Using VASP at the PBEsol level, we searched for the biaxial strain in the (0001) plane giving ZnS (wurtzite) a mean nearest-neighbour distance of 2.311 Å, within 0.001 Å. We can carry out calculations at -2.4, -1.6, -0.8 and 0 %, and at no other settings.

The first run, at 0 %, gives 2.320 Å. Stretching a crystal usually moves its atoms apart, as is well established. With the value too high, the search moves to -0.8 % and obtains 2.311 Å. That falls within the tolerance, which ends the search after two runs.